The task here is to pick out, from 9 films with (001) faces that contain tellurium, one with a surface energy of 0.23 J/m² to within 0.02 J/m². The surface energy is calculated one crystal after another, using PBE in the unnamed plane-wave code.

The table lists the mean nearest-neighbour distance of each candidate, known from previous calculations.

```
candidate         crystal structure    film  mean nearest-neighbour distance (Å)
Cr3Te4(001)                    C2/m   6.1 Å                               2.5615
PdTe2(001)                     Pa-3  13.5 Å                               2.7385
MnTe2(001)                    Fd-3m   5.5 Å                               2.6100
Ta4InTe4Se4(001)              F-43m  16.8 Å                               2.6295
Fe2TeO6(001)               P4_2/mnm  17.9 Å                               1.9104
Cr2NiTe4(001)                  C2/m  11.9 Å                               2.6173
Ni3Te2(001)                  P2_1/m  15.2 Å                               2.5131
TaTeS(001)                    F-43m   5.3 Å                               2.5402
MgTe(001)                 rock salt  17.9 Å                               2.9071
```

Guide for the choice: in earlier results for films with (001) faces that contain tellurium, those with a larger mean nearest-neighbour distance mostly have a lower surface energy.

1. The first run is for Cr2NiTe4(001): 0.84 J/m².
2. That's too high, so next is a crystal with a larger mean nearest-neighbour distance: MgTe(001), at 2.9071 Å. It gives 0.22 J/m².

This result fits, so this crystal is the answer and the search ends.